I want to find, among 14 crystals that contain phosphorus, one with a maximum zone-centre phonon frequency without LO shift of 1076 cm⁻¹ within 30 cm⁻¹. Each candidate is calculated separately with r2SCAN+D3(BJ)-ATM in the unnamed plane-wave code. Earlier calculations give the bulk modulus of each candidate, as listed below.

| candidate | structure | bulk modulus (GPa) |
|---|---|---|
| Al2InSbP2 | P3m1 | 70.5 |
| AsPO4 | Cmcm | 88.7 |
| TaPO4 | Cmcm | 160.4 |
| Al3AsP2 | Imm2 | 87.6 |
| SrHgPI | Pmm2 | 26.0 |
| In2SbP | P-4m2 | 55.9 |
| AlGa2As2P | P3m1 | 80.3 |
| Al2PN | R3m | 124.5 |
| Al3AsP2 | P3m1 | 87.5 |
| In4SbP3 | P-43m | 62.4 |
| NbPO4 | Cmcm | 149.1 |
| In3AsP2 | Imm2 | 66.7 |
| AlP | wurtzite | 92.5 |
| InBPN | P3m1 | 140.3 |

Among crystals that contain phosphorus, a higher bulk modulus has mostly gone with a higher maximum zone-centre phonon frequency without LO shift in earlier results, and this guides my choice. I begin with InBPN and get a maximum zone-centre phonon frequency without LO shift of 922 cm⁻¹. The result is below the target. Next I try TaPO4, whose bulk modulus is higher (160.4 GPa), and obtain 1082 cm⁻¹. This crystal meets the requirement, and the search ends.